### Progress on matching a set ionisation energy among films that contain silver

We set out to find which of 11 films that contain silver has an ionisation energy of 6.695 eV, within 0.090 eV, calculating the ionisation energy with LDA in VASP for one candidate at a time. The geometries entering these calculations come from an earlier relaxation with PBEsol.

As a starting point, the band gap of each candidate, obtained in earlier calculations, is given in the table below.

```
candidate           crystal structure                     film  band gap (eV)
ZrInAgTe3(010)                 P2_1/m                    4.1 Å           0.96
GaAgBrN(11-20)                    R3m                   10.0 Å           0.66
CuAgS(100)                       Cmcm                    7.8 Å           1.45
LaAgSO(100)                    P4/nmm                    8.1 Å           1.17
CaAgSb(010)                      Pnma                    9.1 Å           0.32
AgInTe2(11-20)                   P3m1                    9.1 Å           0.83
CuAgBrCl(11-20)                  P3m1                    7.9 Å           1.08
LiAgCl2(11-20)                    R3m                    6.0 Å           2.79
Ag2O(111)                       Pn-3m                   10.9 Å           0.39
AgAuSe2(010)                        –   8 Å, Ag at the surface           0.18
K3Ag2Bi5S10(11-20)                  –  10 Å, Ag at the surface           0.68
```

Since earlier work on films that contain silver found that a larger band gap usually accompanies a higher ionisation energy, the candidates were chosen with this in mind.

For Ag2O(111), the first candidate, the ionisation energy turned out to be 5.383 eV.

That was lower than wanted, so the search continued with CuAgS(100), which has a larger band gap at 1.45 eV. Its result was 5.807 eV.

With the value below the target, we moved to LiAgCl2(11-20), whose band gap of 2.79 eV is larger, and found 6.662 eV.

With this result the sought crystal had been found, and no further candidates were examined.